### Finding the share of Sc replaced by In at which Sc5AlN6 (P2/m) reaches a target mean nearest-neighbour distance

Sought: the share of Sc replaced by In that brings the mean nearest-neighbour distance of Sc5AlN6 (P2/m) to 2.204 Å, within 0.002 Å. Each run uses PBEsol in VASP 6.6.1. The available settings are 0, 40, 60, 80 and 100 %. No other setting can be run.

Starting at 0 %, the result is 2.186 Å.

The first run used the setting at one end of the range, and its result was too low. Only settings on one side remain, so the next run used 60 %, which gave 2.204 Å.

That result is within the tolerance, and the search stops after two runs.